To find which of 12 crystals of space group P3m1 that contain nitrogen had a mean nearest-neighbour distance of 2.3052 Å (tolerance 0.0200 Å), I calculated the mean nearest-neighbour distance candidate by candidate using UPET 0.3.1 with PET-MAD-S 1.6.

I already had the mean atomic mass for all candidates:

| candidate | mean atomic mass (u) |
|---|---|
| AlGa3In2N6 | 45.82 |
| ZrHf2C2N | 81.04 |
| ScAlGa4N6 | 36.24 |
| YAl3B2N6 | 22.96 |
| Ti2MoCN2 | 38.62 |
| LaSc2Ga3N6 | 43.50 |
| YGa4BN6 | 38.55 |
| Ga5SbAs2N4 | 56.35 |
| AlInAsN | 57.68 |
| Zr2Nb6C3N5 | 52.87 |
| Hf2WMo3N6 | 76.06 |
| Ta2Nb5VN8 | 61.84 |

Earlier results for crystals of space group P3m1 that contain nitrogen showed that those with a higher mean atomic mass mostly had a larger mean nearest-neighbour distance, so I used that to guide the choice.

I started with Hf2WMo3N6, which gave 2.2001 Å. That was too low, so I took a crystal with a higher mean atomic mass next: ZrHf2C2N, with a mean atomic mass of 81.04 u. It gave 2.2920 Å. That matched the target of 2.3052 Å within the tolerance, which made this crystal the answer.